# Which biaxial strain in the (001) plane gives HfP2S6 (Fdd2) the volume per atom we want?

Using PET-MAD-S 1.6 in UPET 0.3.1, I look for the biaxial strain in the (001) plane at which the volume per atom of HfP2S6 (Fdd2) equals 27.264 Å³, within 0.050 Å³. For this exercise, runs are possible at -1, -0.5, 0, +0.5 and +1 % only.

Starting at 0 %, I obtain 27.497 Å³. The value so far is too high. Since stretching a crystal usually gives it more volume, I know which side to search on, and I try −0.5 % next. It gives 27.298 Å³. With 27.298 Å³ at −0.5 %, I have reached 27.264 Å³ within the tolerance, after two runs.